Task: among 11 crystals that contain phosphorus, find one whose Debye temperature is 498 K, within 10 K. Candidates are computed one after another. We use PET-OMAD-S in UPET.

The volume per atom of every candidate is known from earlier calculations. It is shown below.

<table>
<tr><th>candidate</th><th>structure</th><th>volume per atom (Å³)</th></tr>
<tr><td>AlP</td><td>wurtzite</td><td>20.481</td></tr>
<tr><td>Cs4HgP2</td><td>R-3m</td><td>42.888</td></tr>
<tr><td>AlGaPN</td><td>P222_1</td><td>15.078</td></tr>
<tr><td>In2B3P5</td><td>Imm2</td><td>15.995</td></tr>
<tr><td>InP</td><td>zinc blende</td><td>25.416</td></tr>
<tr><td>AlB3As2P2</td><td>R3m</td><td>14.619</td></tr>
<tr><td>GaB2P3</td><td>P3m1</td><td>14.078</td></tr>
<tr><td>Al2AsP</td><td>P-4m2</td><td>21.625</td></tr>
<tr><td>Al3GaSb2AsP</td><td>Pm</td><td>24.987</td></tr>
<tr><td>GaIn5As3P3</td><td>Cm</td><td>25.859</td></tr>
<tr><td>AlSb3As3P</td><td>Pm</td><td>23.032</td></tr>
</table>

We limit the rule to crystals that contain phosphorus. For these, earlier results show that a larger volume per atom mostly means a lower Debye temperature. The next candidate is chosen accordingly. GaB2P3 is calculated first. Its Debye temperature is 571 K. This is too high. So a crystal with a larger volume per atom comes next. That is In2B3P5, with a volume per atom of 15.995 Å³. It gives 504 K. This crystal fits. The search is complete after two runs.